Among 11 crystals of space group P-6m2 that contain nitrogen, the one with a density of 8.9 g/cm³, within 0.3 g/cm³, is sought. The density is calculated for one candidate at a time with r2SCAN in VASP. The following table gives the known mean atomic mass of each candidate.

```
candidate,mean atomic mass (u)
Nb5MoN6,53.7
HfAlRu3N3,68.8
Ta5MoN6,90.4
TiW2N3,76.3
W2MoN3,84.3
Nb2MoN3,54.0
V5MoN6,36.2
NbMo3N4,54.6
HfMo2N3,68.7
TiTa2Nb2N5,66.6
TiNbN2,42.2
```

Among crystals of space group P-6m2 that contain nitrogen, earlier results indicate that the density is mostly higher where the mean atomic mass is higher. This trend was used in selecting candidates.

For Ta5MoN6, the first candidate, the density is calculated to be 14.0 g/cm³. As the value exceeds the target, a candidate with a lower mean atomic mass is chosen, namely NbMo3N4 (54.6 u), which yields 8.9 g/cm³. As this value lies within the tolerance of the target, the search among the crystals was concluded with this candidate.